Among 10 crystals of space group P-4m2, the crystal with a mean nearest-neighbour distance of 2.408 Å, within 0.010 Å, was searched for by calculating candidates individually with PBE in the unnamed code.

The mean atomic mass of every candidate is known in advance and is given in the following table.

\begin{tabular}{lr}
\hline
candidate & mean atomic mass (u) \\
\hline
InCuSe2 & 84 \\
MgZn2PbTe4 & 109 \\
SiGeSn2 & 85 \\
ZrTiS4 & 45 \\
Cd2TeSe & 108 \\
B2SbAs & 55 \\
In2SbP & 96 \\
MgZn2CdTe4 & 97 \\
Li2Zn2AsP & 42 \\
ZnCdSeS & 72 \\
\hline
\end{tabular}

Among crystals of space group P-4m2, earlier results show that a higher mean atomic mass generally goes with a larger mean nearest-neighbour distance. This trend guided the choice of candidates.

For the first candidate, InCuSe2, the calculation gave 2.499 Å.

Since the value was too high, ZnCdSeS was calculated next, its mean atomic mass of 72 u being lower. The result was 2.474 Å.

With the result above the target, the search moved to B2SbAs, whose mean atomic mass is lower at 55 u, and obtained 2.158 Å.

The search was therefore concluded without a match. The results, taken together with the guiding rule, place the mean atomic mass of the sought crystal between 55 u and 72 u, whereas no remaining candidate lies in that interval. Of the crystals examined, ZnCdSeS came nearest, with 2.474 Å.